The aim is to find the share of Ni replaced by Ag at which the lattice parameter b of FeNiPt2 (P4/mmm) reaches 5.51 Å, within 0.01 Å. Calculations with MACE-MPA-0 in MACE 0.3.16 are used to answer this. Runs can be performed at 0, 33.3, 66.7 and 100 %, and at no settings in between.

At 100 %, the first calculation gives a value of 5.62 Å.

The opening run sat at one end of the available settings, and the value it produced was too high. The remaining candidates all lie on one side, so 33.3 % comes next. Its result is 5.51 Å.

Since this falls within the tolerance, the search is finished.